Which share of Si replaced by Sn gives SiGe (zinc blende) a volume per atom of 27.2 Å³, within 0.3 Å³? We address this with LDA calculations in CP2K. Calculations are available only at 0, 25, 50, 75 and 100 %.

Our first run uses 25 % and returns 22.1 Å³.

The result lies below the target. A second run at 0 % is needed to find the direction. It yields 20.6 Å³.

The last step went the wrong way. We move to the other side, to 50 %. It gives 23.7 Å³.

The last step went the right way but not far enough. We continue to 75 %. It gives 25.4 Å³.

The change moved toward the target but fell short. The next run goes further, to 100 %. This yields 27.2 Å³.

The target is met at 100 %, with 27.2 Å³. The search used five runs in total.